### Screening crystals of three elements by minimum direct gap

The task is to find which of 12 crystals of three elements comes to a minimum direct gap of 0.991 eV, allowing 0.080 eV. The candidates are calculated with revPBE+D3 in GPAW 26.7.0, one at a time.

The mean atomic mass of each candidate is already known and is listed in the table below.

| candidate | mean atomic mass (u) |
|---|---|
| GeSiC2 (P6_3mc) | 31.18 |
| Ga2SeS (P6_3mc) | 62.62 |
| Zn4SeS3 (P3m1) | 54.58 |
| AgBiS2 (R-3m) | 95.24 |
| Cd2TeS (P3m1) | 96.12 |
| MgSnO2 (P4mm) | 43.75 |
| GaSBr (Pmmn) | 60.56 |
| GaAlP2 (Pmc2_1) | 39.66 |
| SiPbC2 (P6_3mc) | 64.83 |
| GaAlAs2 (Pmc2_1) | 61.64 |
| GaAlN2 (Pmc2_1) | 31.18 |
| ZnSnO2 (P4mm) | 54.02 |

For crystals of three elements, previous calculations suggest that a higher mean atomic mass usually goes together with a smaller value of the minimum direct gap. The search made use of this trend.

MgSnO2 is calculated first, with a result of 1.870 eV.

Since the result is above the target, a crystal with a higher mean atomic mass is chosen next. This is SiPbC2, whose mean atomic mass is 64.83 u, and it gives 0.778 eV.

The last two results give a straight line. The target lies at a mean atomic mass of about 60.72 u. Of the candidates left, GaSBr is closest (60.56 u). It gives 1.480 eV.

A straight line through the two latest results points to a mean atomic mass near 63.53 u. The remaining candidate closest to this is Ga2SeS (62.62 u). The calculation yields 1.014 eV.

This matches the target of 0.991 eV within the tolerance, so the search among the crystals ends here.